## Which thickness of a film with (001) faces gives HfO2 (P2_1/c) the electron affinity we want?

At which thickness of a film with (001) faces does the electron affinity of HfO2 (P2_1/c) reach 2.769 eV, within 0.030 eV? I answer this with HSE06@PBE calculations in GPAW 26.7.0. Before these calculations, I relaxed the crystal structures with a different method, r2SCAN. For this exercise, runs are possible at 5.2, 7.9, 10.5 and 13.1 Å only.

My first run, at 5.2 Å, gives 2.246 eV. My first run already used a setting at one end of the range, and its value came out too low. That leaves only settings on one side, so I try 7.9 Å next. It gives 2.357 eV. The last step went the right way but not far enough, so I go further, to 10.5 Å. This gives 2.375 eV. I moved in the right direction but fell short, so the next run is at 13.1 Å, further on. It gives 2.759 eV. Close enough: the search finishes here, after four runs in total.